Which of the 8 crystals that contain aluminium has a formation energy of -0.41 eV/atom, within 0.03 eV/atom? We calculate the formation energy of one candidate after another with LDA in SIESTA. For reference, the table lists the volume per atom of each candidate, taken from earlier calculations.

| candidate | structure | volume per atom (Å³) |
|---|---|---|
| Al4InSb5 | Cm | 29.69 |
| Zn2AlAgSe4 | I-42m | 23.04 |
| NaAl2AgSe4 | I-4 | 24.38 |
| AlTlF4 | P4/mmm | 13.26 |
| Al2RhRu | P4/mmm | 12.88 |
| Al4Ga4Sb5As3 | P3m1 | 26.19 |
| AlGa2In2As5 | P1 | 24.48 |
| TiAlCu2 | P4mm | 12.99 |

Since earlier results for crystals that contain aluminium show that a larger volume per atom mostly comes with a higher formation energy, we choose the next candidate with this in mind.

The search starts with NaAl2AgSe4, for which the result is -0.80 eV/atom. The value is too low. A larger volume per atom should help, so we take Al4Ga4Sb5As3, whose volume per atom is 26.19 Å³, and obtain -0.21 eV/atom. On a straight line through the last two points, the target corresponds to a volume per atom of about 25.58 Å³. We therefore take AlGa2In2As5, whose volume per atom of 24.48 Å³ is the closest left, and obtain -0.32 eV/atom. After three runs, the search stops without finding the crystal it was meant to find. The rule behind the search and the values obtained so far place the wanted volume per atom between 24.38 Å³ and 24.48 Å³, but no remaining candidate has a volume per atom in that range. Of the crystals computed, AlGa2In2As5 came closest, with -0.32 eV/atom.